For Ba2ZrTiO6 (P4/mmm), we search for the strain along [001] under uniaxial stress that gives a mean nearest-neighbour distance of 2.1877 Å within 0.0010 Å. The runs use rigid-ion Morse in LAMMPS. Calculations are available only at 0, +1, +2 and +3 %.

A first run at 0 % yields 2.1807 Å.

So far the value is too low. The next setting is +2 %, chosen because stretching a crystal usually moves its atoms apart. It gives 2.1938 Å.

Drawing a straight line through the last two results points to about +1.1 %. At the nearest setting, +1 %, the result is 2.1871 Å.

This is within the tolerance of the target, so the search stops.